Which biaxial strain in the (001) plane gives InS (Pnnm) a density of 5.470 g/cm³? A deviation of up to 0.009 g/cm³ is accepted. The density is calculated with PBEsol in the unnamed code. Runs are possible only at -2.25, -1.5, -0.75 and 0 %.

Start at 0 %. This gives 5.294 g/cm³. The value so far is too low. Since stretching a crystal usually lowers its density, the next setting is -0.75 %. It gives 5.352 g/cm³. The linear estimate from the last two runs is about -2.28 %. We take -2.25 %, the nearest available, and obtain 5.466 g/cm³. This is within the tolerance. The search ends.